### Choosing the thickness of a film with (001) faces for MgO (rock salt) to reach a set electron affinity

This search looks for the thickness of a film with (001) faces that brings the electron affinity of MgO (rock salt) to 1.426 eV, with a tolerance of 0.009 eV, using SCAN calculations run in VASP. Structural relaxation had been done separately, with PBEsol, prior to the calculations reported here. We were able to run the calculations at 6.3, 8.4, 10.5 and 12.6 Å, and at no other settings.

The first run, at 10.5 Å, gives 1.276 eV.

This is too low, and a single run does not show which way to go. A second run at 8.4 Å gives 1.326 eV.

Since the result is closer but still short of the target, we continue to 6.3 Å, which yields 1.423 eV.

The search is therefore complete after three runs.